**Search over biaxial strain in the (10-10) plane for a target band gap in MgZnSe2 (R3m)**

Which biaxial strain in the (10-10) plane gives MgZnSe2 (R3m) a band gap of 2.517 eV, within 0.010 eV? Runs with G0W0@PBEsol in VASP 6.6.1 are used to find it. The structures used here come from an earlier relaxation with HSE06. Runs are available only at 0, +0.8, +1.6 and +2.4 %.

Run one is at 0 % and gives 2.703 eV. The starting setting was the most extreme one available. Its value exceeded the target. Settings on the far side do not exist, so the search moved the other way. With +0.8 %, the value is 2.615 eV.

A straight line through the last two results meets the target near +1.69 %. The run at +1.6 % gives 2.524 eV. The search finished after three runs. The last result is within the tolerance.